**Which value of the biaxial strain in the (001) plane brings TiAu2 (I4/mmm) to the wanted density**

To see where the density of TiAu2 (I4/mmm) comes to 14.320 g/cm³ within 0.020 g/cm³, I varied the biaxial strain in the (001) plane and calculated each case with MACE-MPA-0 in MACE. Of all the settings, only -0.8, 0, +0.8 and +1.6 % are open to me for runs.

My first run, at 0 %, gave 14.205 g/cm³. The value so far was too low. Since stretching a crystal usually lowers its density, I knew which side to go to, and the next run at -0.8 % gave 14.333 g/cm³. This is close enough to 14.320 g/cm³, and the search ended with that run.